Which of 14 films with (001) faces has a surface energy of 0.593 J/m², to within 0.040 J/m²? The surface energy is calculated with rigid-ion Morse in LAMMPS, one candidate at a time.

Earlier calculations give the mean nearest-neighbour distance of each candidate, as listed below.

| candidate | crystal structure | film | mean nearest-neighbour distance (Å) |
|---|---|---|---|
| TiGeO4(001) | P2_1/c | 9.8 Å | 1.852 |
| LiScO2(001) | P4_12_12 | 8.2 Å | 1.979 |
| SrO(001) | rock salt | 12.8 Å | 2.573 |
| ScAlO3(001) | Pnma | 9.8 Å | 1.921 |
| MgSiO3(001) | C2/m | 16.5 Å | 1.680 |
| SrZrO3(001) | Pnma | 11.5 Å | 2.163 |
| CoO(001) | rock salt | 12.5 Å | 2.118 |
| Mg4ZnO5(001) | Immm | 14.8 Å | 2.078 |
| MgZnO2(001) | I4_1/amd | 10.6 Å | 2.083 |
| MgGeO3(001) | Pnma | 9.9 Å | 1.896 |
| MgZn2O3(001) | Immm | 18.0 Å | 2.059 |
| MgO(001) | rock salt | 12.7 Å | 2.116 |
| ZnSn2O5(001) | Cmcm | 15.6 Å | 1.965 |
| SrMgO2(001) | Pnma | 5.7 Å | 2.042 |

Among films with (001) faces, a larger mean nearest-neighbour distance has mostly gone with a lower surface energy in earlier results. The search uses this as a guide, within films with (001) faces.

The first candidate is MgZnO2(001), with a surface energy of 1.065 J/m². That is too high, so next comes a crystal with a larger mean nearest-neighbour distance: SrZrO3(001), at 2.163 Å. It gives 1.861 J/m². SrZrO3(001) does not follow the guide: its result is further off. Mean nearest-neighbour distance alone does not decide the matter, and the search continues. Since the value is too high, SrO(001) is chosen for its larger mean nearest-neighbour distance of 2.573 Å. Its result is 0.590 J/m². That result meets the target of 0.593 J/m², and the search stops after three runs.